At which pressure would the lattice parameter c of LuYSi2O7 (C2) come to 4.681 Å, within 0.003 Å? We answered this with PBEsol runs in SIESTA. Runs were possible only at 0, 1.5, 3, 4.5 and 6 GPa.

We started at 0 GPa, which gave 4.714 Å. 3 GPa came next and gave 4.680 Å. It was chosen because the value had been too high and pressure usually shortens the lattice parameters. This was within the tolerance, and the search ended after two runs. Interpolated between the runs, 4.681 Å itself corresponded to about 2.91 GPa.